Screening crystals of space group Cmmm that contain oxygen to match a target band gap

Which of 9 crystals of space group Cmmm that contain oxygen had a band gap of 3.63 eV, within 0.10 eV? To find out, we calculated the band gap of one candidate at a time, using TM in VASP.

Before starting, we collected the volume per atom of every candidate from earlier calculations, as shown in the following table.

| candidate | volume per atom (Å³) |
|---|---|
| Si3SnO8 | 8.90 |
| TiSi3O8 | 8.53 |
| LuWO4 | 12.69 |
| Si3GeO8 | 8.25 |
| LaWO4 | 14.51 |
| KTaO3 | 13.41 |
| ZrSi3O8 | 9.09 |
| ScWO4 | 11.77 |
| Sr4WMoO8 | 14.31 |

We used a trend seen in earlier results for crystals of space group Cmmm that contain oxygen: those with a larger volume per atom mostly had a smaller band gap. This guided which candidate we picked.

We started with Sr4WMoO8. Its band gap was 0.00 eV. The result was below the target. We therefore picked Si3SnO8, with a smaller volume per atom of 8.90 Å³, and got 3.56 eV. This was the crystal we had been looking for, so the search stopped here.